The search covers 12 crystals of space group R3m that contain oxygen and stops at one whose density is 7.4 g/cm³, within 0.2 g/cm³. Calculations use SevenNet-0 in SevenNet, one candidate per run.

The mean atomic mass of each candidate is already known and is listed below.

```
candidate    mean atomic mass (u)
Zn2Ga2CdO6                     44
ScAlO3                         24
MgZnAl3GaO8                    26
MgCd3SiSnO8                    45
Zn2In2CdO6                     52
Mg2Zn3Cd2O7                    42
Zn2Al2CdO6                     36
SrZrHfPbO6                     66
ZrSi3O8                        25
LaScSb2O6                      52
Mg2Cu2CO                       34
Si3GeO8                        24
```

Earlier results for crystals of space group R3m that contain oxygen show that those with a higher mean atomic mass mostly have a higher density. The search uses this to choose the next candidate.

First calculated is ZrSi3O8. Its density comes out as 2.1 g/cm³.

With the value too low, SrZrHfPbO6 follows, with a higher mean atomic mass of 66 u. It yields 7.4 g/cm³.

This crystal meets the target of 7.4 g/cm³, found after two runs.